The question is which share of Ge replaced by Si gives VMoGe4 (Cmme) a density of 5.6 g/cm³, within 0.1 g/cm³. It was answered by calculations with PBEsol in the unnamed plane-wave code. Calculations are available only at the following settings: 0, 25, 50, 87.5 and 100 %.

Starting from 50 %, the first result is 7.0 g/cm³.

Too high so far, and one point is not enough to choose a direction. The second run, at 100 %, gives 5.6 g/cm³.

The search is finished: the result lies within the tolerance, reached in two runs.